Tuning the volume per atom of Hf2Au (I4/mmm) by biaxial strain in the (001) plane

To establish the biaxial strain in the (001) plane at which the volume per atom of Hf2Au (I4/mmm) equaled 20.31 Å³ to within 0.02 Å³, a series of PET-MAD-S 1.6 calculations was run in UPET 0.3.1. Only the settings -1.5, -0.75, 0, +0.75 and +1.5 % were available for the calculations.

The first run, at 0 %, gave 20.25 Å³.

The value obtained so far was too low. Since stretching a crystal usually gives it more volume, the search moved to +0.75 %, which gave 20.32 Å³. The result was accordingly accepted as matching the target of 20.31 Å³, and the search was stopped.